### Candidates for a target volume per atom among crystals that contain vanadium

Question: which of 13 crystals that contain vanadium has a volume per atom of 9.1 Å³, within 0.2 Å³? The volume per atom is calculated with LDA in Quantum ESPRESSO, one candidate at a time.

For all candidates the mean atomic mass is available in advance, as listed below.

| candidate | mean atomic mass (u) |
|---|---|
| NbVO4 (Pmn2_1) | 34.6 |
| VO2 (rutile) | 27.6 |
| V6PN2 (P-31c) | 40.5 |
| V2CoSe2S2 (Cm) | 54.7 |
| V2Al (I4/mmm) | 43.0 |
| La2TiVO6 (Fm-3m) | 47.3 |
| VW (Fd-3m) | 117.4 |
| VH2 (fluorite) | 17.7 |
| VMo2N3 (P-6m2) | 47.5 |
| LiLaVAs2 (Pmmm) | 69.3 |
| V2N (rutile) | 38.6 |
| TiVO4 (Cm) | 27.1 |
| Nb2VN3 (P-6m2) | 46.5 |

In earlier results for crystals that contain vanadium, mean atomic mass and volume per atom mostly rise together, with a higher mean atomic mass corresponding to a larger volume per atom. Candidates are chosen accordingly.

1. The search begins with V2N, for which the calculated volume per atom is 10.2 Å³.
2. The result is too high. VO2, with a lower mean atomic mass of 27.6 u, follows and gives 9.3 Å³.

This meets the target within the tolerance, and the search among the crystals ends here.